**Crystals of three elements with a specified band gap**

Target: band gap = 5.59 eV ± 0.10 eV. Candidates: 10 crystals of three elements. Method: PBEsol in the unnamed code, one candidate per run.

The mean atomic mass of each candidate, known beforehand, is given in the table.

| candidate | mean atomic mass (u) |
|---|---|
| Bi2Te2Se (R-3m) | 150.43 |
| Hf2PbC (P6_3/mmc) | 144.05 |
| FeSbO4 (Cmmm) | 40.27 |
| Li2MnBr4 (Cmmm) | 55.49 |
| CdHg7Te8 (F-43m) | 158.58 |
| Sn4SeS3 (P2_1) | 81.25 |
| SrMoO3 (I4/mcm) | 46.31 |
| CaTiO3 (Pnma) | 27.19 |
| Cs3AuS (Pm-3m) | 125.55 |
| AlOCl (Pmmn) | 26.14 |

Among crystals of three elements, a higher mean atomic mass has in earlier results mostly gone with a smaller band gap. The choice of candidates follows this rule.

1. Calculation begins with CdHg7Te8, which gives 0.00 eV.
2. The value is below the target, which calls for a lower mean atomic mass. AlOCl, at 26.14 u, gives 5.66 eV.

This crystal is the one sought, and the search ends after two runs.